Calculations with PET-OMAD-S+D3(BJ) in UPET were used to find the pressure at which AlB2As3 (P-3m1) has a volume per atom of 15.21 Å³, within 0.02 Å³. Runs can be performed at 0, 0.5, 1 and 1.5 GPa, and at no other setting.

We started at 0 GPa and obtained 15.65 Å³. So far the result is too high. It is known that pressure lowers the volume per atom. The search therefore moves to 1 GPa. There the value is 15.39 Å³. A straight line through the last two runs reaches the target at about 1.69 GPa. The nearest available setting is 1.5 GPa, which gave 15.20 Å³. This lies within the tolerance of the target value. No further runs are needed.